## Setting the density of Si11Sn (P3m1) through the biaxial strain in the (0001) plane

For Si11Sn (P3m1), the biaxial strain in the (0001) plane is sought at which the density equals 2.85 g/cm³ within a tolerance of 0.01 g/cm³. The calculations use PBEsol in VASP 6.6.1. At settings other than -2.25, -1.5, -0.75 and 0 %, no runs could be done.

Starting at 0 %, one obtains 2.81 g/cm³.

It is known that stretching a crystal usually lowers its density. With the current value too low, the search therefore moves to -1.5 %, where the result is 2.88 g/cm³.

A straight line fitted through the two latest points meets the target near -0.86 %. The closest setting available, -0.75 %, yields 2.85 g/cm³.

This lies within the tolerance, and the search ends after three runs.